# Si11Sn (R3): finding the biaxial strain in the (0001) plane that gives a target volume per atom

At which biaxial strain in the (0001) plane does the volume per atom of Si11Sn (R3) come to 21.2 Å³, within 0.1 Å³? We answered this with LDA calculations in GPAW. Only 0, +1.5, +3 and +4.5 % are available as settings for the runs.

The run at 0 % gives 20.6 Å³.
The current result is too low. Because stretching a crystal usually gives it more volume, the search moved to +1.5 %, which gave 21.2 Å³.
The target is reached at +1.5 %, with 21.2 Å³. In total we made two runs.